Which strain along [0001] under uniaxial stress gives LaAl2Ge2 (P-3m1) a transverse strain of 0.3 %, within 0.1 %? To find out, we calculate the transverse strain with AM05 in Quantum ESPRESSO 7.5 at several settings. Only the settings -2, -1, +1 and +2 % are open to calculation, and no values in between can be tried.

Starting at -2 %, we find 0.7 %. So far the value is too high. Physics gives a clear hint here: a crystal that is stretched in one direction usually shrinks across it. Following that hint, we move to +1 % and obtain -0.4 %. Drawing a straight line through the last two results, we expect the target at roughly -0.9 %. We run at -1 %, the closest available setting, and obtain 0.3 %. The search is finished, since this value is close enough to 0.3 %. It took three runs.